This search goes through 10 crystals of space group C2/m to find a maximum zone-centre phonon frequency without LO shift of 143.7 cm⁻¹, within 30.0 cm⁻¹. One candidate is calculated at a time, using PBE in Quantum ESPRESSO. Earlier calculations give the volume per atom for each candidate, as listed below.

| candidate | volume per atom (Å³) |
|---|---|
| YSc2N3 | 12.576 |
| RbKLa2Te4 | 40.701 |
| Sc5AlN6 | 11.028 |
| Y2ScInN4 | 13.486 |
| GePbBr4 | 31.302 |
| Ta2S5 | 31.082 |
| ScInN2 | 12.250 |
| HfSi3O8 | 9.148 |
| AlInCu2O4 | 12.171 |
| MgV2O6 | 13.752 |

Earlier results for crystals of space group C2/m show that those with a larger volume per atom mostly have a lower maximum zone-centre phonon frequency without LO shift. This guides the choice of the next candidate.

Ta2S5 is calculated first. The result is 490.4 cm⁻¹.

The value lies above the target, so the next candidate needs a larger volume per atom. RbKLa2Te4, with 40.701 Å³, gives 138.6 cm⁻¹.

That matches the target of 143.7 cm⁻¹, so this is the crystal sought. The search stops here.